# Candidates from crystals of space group Fd-3m with a required band gap

We look for a crystal among 10 crystals of space group Fd-3m whose band gap is 5.4 eV, to within 0.2 eV. Each candidate is calculated in turn with PBEsol, using Quantum ESPRESSO. Before these calculations, all structures were relaxed with PBE.

Known values of the mean atomic mass for the candidates are collected in this table.

```
candidate  mean atomic mass (u)
CaMgO2                       24
InTl                        160
LiRhO2                       35
SiO2                         20
Ge3N4                        39
LiIn                         61
TaWC2                        97
Nb2Pb2O7                     65
Ge3As4                       74
Ni3O4                        34
```

Earlier results for crystals of space group Fd-3m show that those with a higher mean atomic mass mostly have a smaller band gap. This guides the choice of the next candidate. The search begins with CaMgO2. Its calculated band gap is 3.9 eV. That is below the target, so we choose SiO2, whose mean atomic mass of 20 u is lower. It gives 5.5 eV. It matches the target of 5.4 eV within the tolerance, and the search stops after two runs.